Search for the thickness of a film with (0001) faces that gives Na3Sb (P6_3/mmc) the wanted mean nearest-neighbour distance

For Na3Sb (P6_3/mmc), the thickness of a film with (0001) faces was sought at which the calculated mean nearest-neighbour distance equals 3.092 Å within 0.001 Å. All runs used PBEsol in GPAW. Runs are restricted to 4.7, 9.5, 14.2 and 18.9 Å.

A value of 3.089 Å is obtained in the first run, at 14.2 Å. To see which way to move from a value that is too low, the setting is changed to 4.7 Å, where the result is 3.042 Å. Reversing direction after the last step, the calculation at 18.9 Å gives 3.092 Å. Since this is within the tolerance, no further runs are needed, and the search is complete after three runs.

In the table that follows, each run mentioned above appears in the order in which it was performed.

<table>
<tr><th>thickness (Å)</th><th>mean nearest-neighbour distance (Å)</th></tr>
<tr><td>14.2</td><td>3.089</td></tr>
<tr><td>4.7</td><td>3.042</td></tr>
<tr><td>18.9</td><td>3.092</td></tr>
</table>